Picking a crystal by Young's modulus among crystals that contain aluminium

Among 10 crystals that contain aluminium, I looked for one with a Young's modulus of 364.0 GPa, give or take 9.0 GPa. Each candidate was calculated separately with PET-OMat-S in UPET.

The table below lists the formation energy of each candidate, as known from earlier calculations.

```
candidate   structure  formation energy (eV/atom)
MnAl2RePb2      P-4m2                        0.21
Al2TlP3         I-4m2                       -0.33
GaAlN2            R3m                       -0.97
Al4Co3Ni           R3                       -0.47
Al3P2N         Cmc2_1                       -0.80
Zr3HfAl4N8      P-3m1                       -1.20
Al2BiSb            Pm                       -0.02
BaHfAl4Au4       P4mm                       -0.46
AlIn5P6            Pm                       -0.29
Al2CuAg           R3m                       -0.04
```

Looking at earlier results for crystals that contain aluminium, those with a higher formation energy tend to have a lower Young's modulus. I used that to pick candidates. Starting with Al2TlP3, the calculated Young's modulus is 94.8 GPa. Since the result is below the target, I picked a crystal with a lower formation energy, Zr3HfAl4N8 with -1.20 eV/atom, and got 368.1 GPa. This one meets the target of 364.0 GPa, so the search ends here after two runs.